### Searching crystals that contain titanium for a wanted maximum zone-centre phonon frequency without LO shift

Sought is a crystal among 14 crystals that contain titanium whose maximum zone-centre phonon frequency without LO shift lies within 10.00 cm⁻¹ of 548.26 cm⁻¹. Calculations use PET-OMat-S in UPET, one candidate after another.

Given data: the mean nearest-neighbour distance of every candidate, taken from earlier calculations.

| candidate | structure | mean nearest-neighbour distance (Å) |
|---|---|---|
| TiTaNb2N4 | P4mm | 2.19 |
| TiNbMo2O10 | P4mm | 1.77 |
| TiAlCoRh | Pmmm | 2.58 |
| Ti4CoIr7 | C2/m | 2.61 |
| TiNiCuW | P4mm | 2.55 |
| HfTiNbN3 | P3m1 | 2.18 |
| Ti2AlPd2P | R3m | 2.54 |
| Ti2N | rutile | 2.08 |
| TiBi | NiAs type | 2.91 |
| Ti2TaRu3 | P4/mmm | 2.68 |
| ZrTiCrC | P-6m2 | 2.35 |
| ZrTi2TaSi4 | Pm | 2.52 |
| TiIrGe2 | Pmn2_1 | 2.55 |
| TiMoS4 | P-4m2 | 2.40 |

To choose the next candidate, use the trend seen earlier for crystals that contain titanium: those with a larger mean nearest-neighbour distance mostly have a lower maximum zone-centre phonon frequency without LO shift. Starting with TiAlCoRh, the result is 355.49 cm⁻¹. That is too low, so a crystal with a smaller mean nearest-neighbour distance comes next: TiTaNb2N4, with a mean nearest-neighbour distance of 2.19 Å. It gives 584.56 cm⁻¹. To bring the value down, TiMoS4 is taken next, since its mean nearest-neighbour distance is larger (2.40 Å). The result is 383.26 cm⁻¹. Below the target: a smaller mean nearest-neighbour distance is needed, and ZrTiCrC, at 2.35 Å, gives 541.75 cm⁻¹. Since this result meets the target within the tolerance, this crystal is the answer.